Our goal is a crystal with a minimum direct gap of 3.23 eV, within 0.10 eV, chosen from 12 crystals of space group P-3m1. The calculations use LAK in VASP, and we run them for one candidate at a time. The crystal structures used here were relaxed beforehand with a different method, PBEsol.

For each candidate, the mean atomic mass is already available. The table below lists it.

```
candidate   mean atomic mass (u)
Sc2GaN3                     33.6
K3NaCr2O8                   26.6
Y2SO2                       48.4
Ga2InBiO6                   55.9
CaZn2Sb2                    82.9
La2SO2                      68.4
Cs3As2Cl9                   62.0
Mg3P2                       27.0
Ca2GeO4                     31.0
Pb3Se2S                    135.3
AlGa3Cu4O8                  38.6
Pb3SeS2                    127.4
```

Earlier calculations on crystals of space group P-3m1 show a trend that guides our choice: crystals of this kind with a higher mean atomic mass mostly have a smaller minimum direct gap. To begin, we calculate Mg3P2 and obtain a minimum direct gap of 3.02 eV. Too low, so next comes K3NaCr2O8 with a lower mean atomic mass of 26.6 u, giving 3.28 eV. This lies close enough to 3.23 eV, so the search ends with this crystal after two runs.